I look among 8 crystals of three elements for one with a Debye temperature of 422.70 K, to within 10.00 K. Each candidate is calculated in turn with MACE-MPA-0 in MACE.

Table of volume per atom for the candidates, taken from earlier calculations:

```json
[
  {"candidate": "Pt2SiGe", "structure": "Pmn2_1", "volume per atom (Å³)": 16.0},
  {"candidate": "In2CuAg", "structure": "Pmm2", "volume per atom (Å³)": 20.3},
  {"candidate": "Ni5CuSe6", "structure": "R-3", "volume per atom (Å³)": 15.9},
  {"candidate": "Zr2V3N5", "structure": "R-3m", "volume per atom (Å³)": 10.1},
  {"candidate": "MnCoPd6", "structure": "P4/mmm", "volume per atom (Å³)": 15.0},
  {"candidate": "Ti2Co3Pt3", "structure": "R-3m", "volume per atom (Å³)": 13.7},
  {"candidate": "TaAlIr2", "structure": "P4/mmm", "volume per atom (Å³)": 14.9},
  {"candidate": "TaRuO4", "structure": "P2_1/c", "volume per atom (Å³)": 10.6}
]
```

I go by a trend from earlier results for crystals of three elements: the ones with a larger volume per atom mostly have a lower Debye temperature.

1. Run 1 is Zr2V3N5, giving 610.53 K.
2. Since the value is too high, I pick Ti2Co3Pt3, whose volume per atom is larger at 13.7 Å³. Result: 428.44 K.

That is the one. I stop here.